The aim here is to find the biaxial strain in the (0001) plane at which Ga2TeSe (R3m) has a minimum direct gap of 0.425 eV, give or take 0.020 eV, using calculations with r2SCAN in GPAW. The structures used here come from an earlier relaxation with PBE+D3(BJ), a different method from the one used for the values. The choice is limited, as the calculations can be carried out only at -2, -1, 0, +1 and +2 %.

The first run, at 0 %, gives 0.657 eV.
The result lies above the target. To learn which way to move, we need a second point, so the next run is at -2 %. It comes out at 1.111 eV.
On a straight line through the last two points, the target falls at about +1.0 %. The closest setting we can use is +1 %, and it yields 0.475 eV.
The direction was right but the step too short, so the next run goes further, to +2 %, and yields 0.359 eV.
Neither +1 % nor +2 % will do, although the target of 0.425 eV sits between their results. These are neighbouring settings, so nothing in between is available. The best that can be offered is +1 %, at 0.475 eV, while a linear estimate places the ideal setting near +1.4 %.